Search over the biaxial strain in the (10-10) plane for a specified maximum zone-centre phonon frequency without LO shift in NiAs (NiAs type)

For NiAs (NiAs type), we look for the biaxial strain in the (10-10) plane giving a maximum zone-centre phonon frequency without LO shift of 274.37 cm⁻¹, accepting results within 3.00 cm⁻¹. The calculations use LDA in CP2K. Only the settings -1.5, 0, +1.5 and +3 % are available for runs in this workflow.

We start at 0 %, which gives 316.97 cm⁻¹.

The result exceeds the target. To establish the direction, a further run is made at +3 %, returning 274.25 cm⁻¹.

That is within the tolerance of the target value, and no further runs are needed.

For reference, interpolating between runs places exactly 274.37 cm⁻¹ at around +2.99 %.